### Matching a set band gap within a group of crystals of space group C2

A band gap of 1.1 eV, within 0.1 eV, is sought among 8 crystals of space group C2. Candidates are calculated one after another with r2SCAN+rVV10 in VASP.

The following table shows the volume per atom for each candidate, taken from earlier calculations.

```
candidate  volume per atom (Å³)
TaNb3P4                    15.9
CdGe2SnO7                  12.8
Si11Ge                     20.2
Si2GeO6                    12.6
Na2TaNbO6                  13.2
MgGeSn2N4                  14.5
Li2TaNbO6                  11.6
K2TaNbO6                   15.6
```

The search was guided by earlier results for crystals of space group C2. In these, the band gap is mostly smaller where the volume per atom is larger. The first candidate is TaNb3P4. Its band gap is 0.0 eV. This falls short of the target. MgGeSn2N4 is chosen next, since its volume per atom of 14.5 Å³ is smaller. The result is 1.1 eV. This crystal is the one sought. The search needed two runs in total.